# CrF2 (P2_1/c): setting volume per atom by strain along [100] under uniaxial stress

Target for CrF2 (P2_1/c): volume per atom of 13.024 Å³, tolerance 0.005 Å³. The setting varied is strain along [100] under uniaxial stress. Calculations use PBEsol in GPAW. We can compute at 0, +0.75, +1.5 and +2.25 %, and at no setting in between.

Run 1: 0 %, result 12.960 Å³. As stretching a crystal usually gives it more volume, a value that is too low calls for a step toward +0.75 %. That run gives 12.990 Å³. Drawing a line through the last two results gives about +1.60 %. At +1.5 % the result is 13.024 Å³. That meets the target of 13.024 Å³ within tolerance. Search closed after three runs.

Runs so far, in the order they were carried out:

```json
[
  {"strain (%)": 0, "volume per atom (Å³)": 12.960},
  {"strain (%)": 0.75, "volume per atom (Å³)": 12.990},
  {"strain (%)": 1.5, "volume per atom (Å³)": 13.024}
]
```